Among 12 crystals that contain nitrogen, we want one whose bulk modulus is 185 GPa, within 9 GPa. The bulk modulus is calculated for each candidate in turn, with PET-OMAD-S in UPET.

For each candidate, the volume per atom from earlier calculations is listed below.

| candidate | volume per atom (Å³) |
|---|---|
| Hf3TiCN3 (P4mm) | 11.15 |
| GaInAsN (I2_12_12_1) | 18.41 |
| RbN3 (P4/mmm) | 19.21 |
| Zr3Hf3RuN7 (I4mm) | 11.35 |
| ZrHfTi2N4 (Cmmm) | 10.55 |
| Mg3Si2GeN6 (P31m) | 11.24 |
| Y2AlInN4 (P2/m) | 12.34 |
| NbMoN2 (P6_3/mmc) | 10.19 |
| TaMoN2 (Pmma) | 10.13 |
| ZrNbCN (P3m1) | 11.38 |
| Hf5Nb3N8 (P2/m) | 11.09 |
| Ga4PN3 (P-43m) | 13.34 |

Earlier results for crystals that contain nitrogen show that a larger volume per atom mostly goes with a lower bulk modulus. We use that to guide the choice. First up is ZrHfTi2N4, with a bulk modulus of 265 GPa. Too high. Next is Ga4PN3, whose volume per atom is larger at 13.34 Å³, and it gives 141 GPa. Linear estimate from the last two results: a volume per atom of about 12.35 Å³. Among the candidates left, Y2AlInN4 is closest (12.34 Å³) and gives 180 GPa. So this is the one, and the search ends here.